# Identification of a crystal with a given effective electron mass among crystals of four elements

The question considered here is which of 14 crystals of four elements has an effective electron mass of 0.38 mₑ, within 0.02 mₑ. The effective electron mass is calculated for one candidate at a time with LDA in CP2K 2026.2. Previous calculations have established the band gap of all candidates. The values are collected in the table that follows.

```
candidate,band gap (eV)
Al2In2BN5 (R3m),0.94
AlInCu2O4 (P-3m1),0.64
ZrTiGe2O6 (P4/mmm),1.04
ScAl2Ga3As6 (P31m),0.84
Al4GaBN6 (Cm),4.18
MgSnAsP (I2_12_12_1),0.99
Sc2AlGaAs4 (Amm2),0.40
RbLaSn2O6 (I-42m),1.52
Rb2Sn2BrCl5 (Cmmm),0.40
KNa2CuO2 (I4mm),1.74
Ga2InAs2P (I-4m2),0.32
Zn2GaAgS4 (I-42m),1.39
Zn4TeSeS2 (Cm),0.85
Al2GaCu3O6 (C2/m),1.66
```

Within crystals of four elements, earlier calculations show that a larger effective electron mass mostly accompanies a larger band gap. Candidates are chosen with this in mind.

The first candidate is Al2GaCu3O6, for which the effective electron mass comes out as 0.61 mₑ. A smaller band gap is called for, as the last value was too high. For AlInCu2O4, with a band gap of 0.64 eV, the calculation gives 0.53 mₑ. The value lies above the target. The search therefore turns to Ga2InAs2P, whose band gap of 0.32 eV is smaller, and obtains 0.03 mₑ. The value lies below the target. The search therefore turns to Sc2AlGaAs4, whose band gap of 0.40 eV is larger, and obtains 0.38 mₑ. This crystal therefore meets the requirement, and the search ends.